This page records a search among 14 crystals that contain silicon for a minimum direct gap of 1.69 eV, within 0.20 eV. Each candidate is calculated in turn with PBE in VASP 6.6.1.

The mean atomic mass is already known for each candidate and is listed below.

| candidate | mean atomic mass (u) |
|---|---|
| HfSi2Ge3N8 (Pm) | 40.33 |
| MgSiO3 (P2_1/c) | 20.08 |
| ZrSiSn2O6 (Amm2) | 45.27 |
| LuScSi2O7 (C2) | 35.28 |
| MgAg2SiS4 (Pmn2_1) | 49.55 |
| MgZnSi2O6 (R3) | 24.18 |
| ZnAg2SiSe4 (I-4) | 78.14 |
| SiGe4 (Imma) | 63.72 |
| SiCO4 (P-3m1) | 17.35 |
| LiSiBO4 (I-4) | 15.69 |
| Si5Ge3 (C2/c) | 44.79 |
| Li6MoSiO8 (Pm) | 18.35 |
| Rb4Si2GeCS2 (Cm) | 54.68 |
| BaSi6N8 (Imm2) | 27.86 |

Previous calculations on crystals that contain silicon mostly show a smaller minimum direct gap for those with a higher mean atomic mass. The search was guided accordingly.

The first candidate is Li6MoSiO8, for which 2.70 eV is obtained.

The result is above the target. BaSi6N8, whose mean atomic mass is higher (27.86 u), is calculated next, and 3.64 eV is obtained.

For BaSi6N8, the value moved away from the target, contrary to the rule of thumb. The mean atomic mass is therefore not the only factor, and the search goes on. With the result above the target, ZrSiSn2O6 is calculated next, as its mean atomic mass of 45.27 u is higher. This yields 2.04 eV.

Following a straight line through the last two results, a mean atomic mass of about 49.08 u should fit. MgAg2SiS4, with 49.55 u, is the nearest remaining and gives 1.60 eV.

This crystal is therefore the one that was sought, and the search ends after four runs.